# Biaxial strain in the (0001) plane required for a target mean nearest-neighbour distance in ZnCdSeS (P3m1)

Calculations with PBEsol+D3(BJ)+U in VASP 6.6.1 were used to find the biaxial strain in the (0001) plane at which the mean nearest-neighbour distance of ZnCdSeS (P3m1) came to 2.3717 Å, to within 0.0010 Å. Runs were available for -2.25, -1.5, -0.75 and 0 %, and only for these.

Starting at 0 %, the calculation returned 2.3908 Å.

The result up to this point was too high, and stretching a crystal usually moves its atoms apart. The search accordingly moved to -0.75 %, where the value was 2.3831 Å.

The last step went the right way but not far enough, so -2.25 %, further on, was run next. It gave 2.3679 Å.

The target lay between the results at -2.25 % and -0.75 %, so -1.5 %, between them, was run next. It gave 2.3754 Å.

Between the neighbouring settings -2.25 % and -1.5 %, the results bracketed the target of 2.3717 Å, yet neither lay within the tolerance. The nearer of the two was -1.5 %, at 2.3754 Å. Interpolating in a straight line gave about -1.87 % for the target.